To find a formation energy of −0.2493 eV/atom, within 0.0400 eV/atom, among 12 crystals of space group I-4, we evaluate the candidates one at a time with LDA in GPAW.

Previous calculations fix the volume per atom of every candidate. The table below gathers these results.

```
candidate,volume per atom (Å³)
ZnAlInS4,20.880
LiAl2AgSe4,22.725
YTaGe2O8,10.253
LiIn2AgTe4,31.243
LiIn2AgSe4,25.527
VGaAg2Te4,28.375
Hg2SnSe4,26.572
LiIn2AgS4,22.288
ZnAl2Te4,28.827
SiGeS4,21.419
LiAl2AgS4,19.537
BPSe4,21.424
```

Among crystals of space group I-4, a larger volume per atom mostly goes with a higher formation energy, as earlier results show. The search uses this to pick candidates.

1. The first candidate is LiAl2AgSe4, and its formation energy is −0.8296 eV/atom.
2. Since the value is too low, the search moves to Hg2SnSe4, whose volume per atom is larger at 26.572 Å³. Its result is −0.2675 eV/atom.

This matches the target of −0.2493 eV/atom, and the search stops after two runs.